# Finding the biaxial strain in the (0001) plane that gives NiAs (NiAs type) a chosen volume per atom

Here we search for one setting. What biaxial strain in the (0001) plane brings the volume per atom of NiAs (NiAs type) to 14.4 Å³? We accept any result within 0.1 Å³. The runs use the unnamed code with r2SCAN. The available settings are -2, -1, 0, +1 and +2 %. No values in between can be computed here.

First try: -2 %. This gives 13.8 Å³. We are too low at the moment. Recall that stretching a crystal usually gives it more volume. This points us to -1 %, which gives 13.9 Å³. We are closer, yet not there. Going further, to +1 %, we get 14.2 Å³. A linear estimate gives about +2.3 %. We pick +2 %, the closest available setting. The run gives 14.4 Å³. The result lies within the tolerance. The search is over after four runs.